The question is at which share of Si replaced by B the lattice parameter c of Si7GeSn2 (Cm) reaches 5.6696 Å, to within 0.0050 Å. Calculations with tblite 0.8.0 at the GFN1-xTB level are used to answer it. Calculations are, however, available only at 0, 3.57, 7.14 and 14.29 %, so the answer must be drawn from these settings alone.

The calculation at 0 % returns 5.7655 Å. At the extreme setting tried first, the value came out too high. This leaves only the settings on one side of it, and of these 7.14 % is the next to be tried, yielding 5.7233 Å. A linear estimate from the last two points places the target near 16.2 %, so the next run is at 14.29 %, the closest setting available. It gives 5.6710 Å. This agrees with the target of 5.6696 Å to within the tolerance, and the search ends after three runs.